### Which of the crystals of space group Cmmm has the wanted density

We search 14 crystals of space group Cmmm for a density of 14.9 g/cm³, within 0.3 g/cm³, calculating one candidate at a time with SevenNet-l3i5 in SevenNet. Each candidate's mean atomic mass is already available, as listed here.

```
candidate   mean atomic mass (u)
GaCuF4                      34.9
CoNiF4                      32.3
Mg3ZnF8                     24.2
LaNiPt4                    163.0
MnAl4NiIr2                  75.7
YSc2Al3O9                   26.9
NbV2W3                     124.4
SrCu2O3                     43.8
Cr2AlB2                     30.5
InBiF4                      66.6
VMnO4                       28.3
BiSbO4                      65.8
Co3NiSi8                    38.3
Cr3Mo                       63.0
```

Previous work on crystals of space group Cmmm shows that their mean atomic masses and densities mostly increase together, which guides the selection. For Cr3Mo, calculated first, the result is 8.2 g/cm³. The last value is too low. A higher mean atomic mass points to NbV2W3, at 124.4 u, which gives 13.2 g/cm³. Too low. The next candidate should have a higher mean atomic mass, so we take LaNiPt4 (163.0 u). Its result is 14.9 g/cm³. This result lies within the tolerance, which identifies the crystal being searched for.